Screening crystals of space group R3 by formation energy

Goal of this workflow: among 11 crystals of space group R3, find one whose formation energy is within 0.10 eV/atom of −2.68 eV/atom. The candidates are calculated one at a time in the unnamed plane-wave code at the r2SCAN level.

To guide the choice, here is the known mean atomic mass of each candidate.

| candidate | mean atomic mass (u) |
|---|---|
| LuSc3Al2Ga2O12 | 34.76 |
| Y3Au3Se4S2 | 103.14 |
| Sc2AlGaO6 | 28.26 |
| PdPt3Te5Se3 | 130.55 |
| KLiNb2O6 | 32.78 |
| MgGeSn2O6 | 43.03 |
| Ge3Sn3As8 | 83.81 |
| LiTaNbAgO6 | 48.47 |
| ZrTiZn2O6 | 36.58 |
| Ni4Si3Sn | 54.72 |
| Zn2GeSnO6 | 41.81 |

Among crystals of space group R3, a higher mean atomic mass has mostly gone with a higher formation energy in earlier results, and the search uses this to choose candidates.

The first candidate is LuSc3Al2Ga2O12, and its formation energy comes out at −3.22 eV/atom. Too low, so we pick a candidate with a higher mean atomic mass. Ni4Si3Sn has 54.72 u and gives −0.18 eV/atom. From the last two results, a linear estimate gives a mean atomic mass of about 38.31 u. ZrTiZn2O6, at 36.58 u, is the closest remaining candidate, and the calculation gives −2.71 eV/atom. This is the crystal we were looking for, and the search ends here.